Our target is a band gap of 2.055 eV for SiGe3O8 (R-3), within 0.020 eV, and the setting to vary is the biaxial strain in the (10-10) plane. Each run is a PBEsol calculation in Quantum ESPRESSO 7.5. Any answer has to come from a short list, since runs are available at -3, -2, -1 and 0 % and nowhere in between.

Starting at 0 %, we obtain 1.746 eV. The search began at an extreme setting, and the result came out too low. That leaves settings on one side only. Trying -1 % next gives 1.910 eV. The linear estimate from the two latest runs is about -1.9 %. Running at -2 %, the nearest possible setting, gives 2.069 eV. The result is within the tolerance, so the search finishes after three runs.